The aim is the pressure giving Rb3Na2Br5 (I4/mmm) a lattice parameter a of 4.3736 Å, within 0.0200 Å, found by PBE calculations in the unnamed code. Values exist only at 0, 2, 4, 6 and 8 GPa, with no intermediate settings.

A first calculation at 2 GPa yields 4.5892 Å. The value so far is too high. Since pressure usually shortens the lattice parameters, the next run uses 6 GPa, which gives 4.3739 Å. The target of 4.3736 Å is thus met within the tolerance.